### Determination of the pressure at which MgSiO3 (R-3) attains a given longitudinal speed of sound

The question to be answered is at which pressure the longitudinal speed of sound of MgSiO3 (R-3) reaches 10.104 km/s, within 0.030 km/s. It is answered by calculations with PBEsol in VASP 6.6.1. The settings at which a calculation may be performed are restricted to 0, 3, 6, 9 and 12 GPa.

A first run is made at 0 GPa, and a value of 9.901 km/s is obtained. A result that is too low was obtained at the extreme setting used first. Hence only the settings on the remaining side need be considered. With 6 GPa, the value 10.280 km/s is found.

If the last two points are joined by a straight line, the target is met at roughly 3.2 GPa. At 3 GPa, the nearest setting that can be used, the result is 10.098 km/s. The result agrees with the target within the tolerance, so the search is stopped after three runs.

All runs described above are listed below in the order in which they were carried out.

```json
[
  {"pressure (GPa)": 0, "longitudinal speed of sound (km/s)": 9.901},
  {"pressure (GPa)": 6, "longitudinal speed of sound (km/s)": 10.280},
  {"pressure (GPa)": 3, "longitudinal speed of sound (km/s)": 10.098}
]
```